Dependence of the maximum atomic spin moment of Sr2NbRuO6 (P4/mmm) on strain along [001] under uniaxial stress

Calculations with PBEsol, carried out in VASP, are used to find the strain along [001] under uniaxial stress that brings the maximum atomic spin moment of Sr2NbRuO6 (P4/mmm) to 0.512 μB, within 0.020 μB. Runs exist for -2, -1, 0, +1 and +2 % only.

Starting at -1 % yields 0.414 μB.

The result falls short of the target. To find the direction, a second run follows at 0 % and yields 0.509 μB. Here the result is close enough to 0.512 μB to fall within the tolerance, which ends the search.